**A search over the biaxial strain in the (0001) plane for a target band gap in AlInO3 (R3c)**

The question here is at which biaxial strain in the (0001) plane the band gap of AlInO3 (R3c) reaches 2.981 eV, within 0.020 eV. Calculations with r2SCAN+D4 in VASP 6.6.1 answer it. Before these calculations, the structures were relaxed with PBE, which is a different method from the one used for the values here. Keep in mind that we can only run the calculations at -2, -1, 0, +1 and +2 %, so the answer has to be one of those settings.

The first run, at 0 %, gives 2.888 eV. That is too low, and one run alone does not tell which way to go, so the second run is at +2 %. It gives 2.661 eV. A linear estimate from the last two runs suggests −0.8 %. I ran the nearest available setting, −1 %, and got 2.981 eV. This result is within the tolerance, which ends the search.